The aim was to find the pressure at which the band gap of Sr2TiPbO6 (P4/mmm) reached 0.587 eV, within 0.020 eV. Calculations with PBEsol in CP2K were used to answer this. The set of settings at which runs could be made was restricted to 0, 1.5, 3 and 6 GPa.

At 0 GPa, the first run gave 0.382 eV. A value that was too low came from the first run, which had used the setting at the end of the range. The search therefore continued with 1.5 GPa on the only side left, and this run gave 0.513 eV. Following a straight line through the last two points, the target was expected at about 2.3 GPa. The next run, at 3 GPa, gave 0.595 eV. The tolerance was met at this point, and the search ended.

All runs were recorded in the following table in the sequence in which they were made.

| pressure (GPa) | band gap (eV) |
|---|---|
| 0 | 0.382 |
| 1.5 | 0.513 |
| 3 | 0.595 |